Searching crystals that contain gallium for a target band gap

Which of 11 crystals that contain gallium has a band gap of 0.248 eV, to within 0.040 eV? We calculate the band gap one candidate at a time with PBE+D3 in GPAW 26.7.0. All calculations start from structures relaxed with PBE+D3(BJ). Below, each candidate is shown with its mean atomic mass, which is known beforehand.

| candidate | mean atomic mass (u) |
|---|---|
| GaSbTeSe2 (R3m) | 95 |
| GaSe (R3m) | 74 |
| GaInS2 (P-6m2) | 62 |
| GaInTeSe (R3m) | 98 |
| GaInS2 (P-3m1) | 62 |
| AlGaTeSe2 (R3m) | 76 |
| GaIn5Se5S (P3m1) | 89 |
| NaGaSeS (P-6m2) | 51 |
| Ga6Se5S (Cm) | 70 |
| Ga4In4Se5S3 (P3m1) | 77 |
| GaS (P6_3/mmc) | 51 |

The choice is guided by a trend seen in earlier results for crystals that contain gallium: a higher mean atomic mass mostly means a smaller band gap.

1. Our first choice is GaS, with a result of 1.536 eV.
2. Too high, so we pick a higher mean atomic mass. For GaSbTeSe2, with 95 u, we get 0.000 eV.
3. Linear estimation from the last two results points to a mean atomic mass of about 88 u. Next is GaIn5Se5S, closest at 89 u, giving 0.259 eV.

This crystal meets the target of 0.248 eV, so the search stops after three runs.